## Locating a prescribed density within a set of crystals that contain carbon

Which of 8 crystals that contain carbon has a density of 3.44 g/cm³, within 0.30 g/cm³? Calculations with PET-OMAD-S in UPET are run for one candidate at a time.

The mean atomic mass of each candidate needs no new calculation. It is given in the table below.

```json
[
  {"candidate": "Ca2LaPC (P4mm)", "mean atomic mass (u)": 52.41},
  {"candidate": "TaSi5C6 (P3m1)", "mean atomic mass (u)": 32.79},
  {"candidate": "NaCO2 (P2_1/c)", "mean atomic mass (u)": 16.75},
  {"candidate": "Ta3WC4 (C2/m)", "mean atomic mass (u)": 96.84},
  {"candidate": "HfTi2MoC4 (C2/m)", "mean atomic mass (u)": 52.28},
  {"candidate": "Si4GeC3 (Amm2)", "mean atomic mass (u)": 27.63},
  {"candidate": "Ta2SiC (R-3m)", "mean atomic mass (u)": 100.50},
  {"candidate": "Nb2C (P-3m1)", "mean atomic mass (u)": 65.94}
]
```

For crystals that contain carbon, those with a higher mean atomic mass have mostly shown a higher density in earlier results. The choice of the next candidate follows this pattern. The calculation begins with NaCO2 and yields 2.33 g/cm³. This result is too low. A crystal with a higher mean atomic mass is taken next. This is TaSi5C6, with a mean atomic mass of 32.79 u, and it gives 4.96 g/cm³. The last two results define a straight line that meets the target at a mean atomic mass near 23.52 u. The candidate Si4GeC3, with 27.63 u, comes closest. The calculation gives 3.64 g/cm³. At 3.64 g/cm³, the value for Si4GeC3 is close enough to 3.44 g/cm³. The search is complete after three runs.